The target here is a gap between filled and empty levels of 2.010 eV for SiO2 (rutile), accepted within 0.200 eV. Runs at different values of the share of Si replaced by Se are calculated with PBEsol in the unnamed plane-wave code until one meets it. No run can be made at settings other than 0, 6.25, 12.5 and 25 %.

The search starts at 12.5 %, where the result is 3.091 eV. That is higher than needed. To find out which way to go, a second run is made at 0 %, with the result 5.355 eV. The last step went the wrong way, so the next run is at 25 %, on the other side. It gives 2.139 eV. This result is within the tolerance, so the search ends here.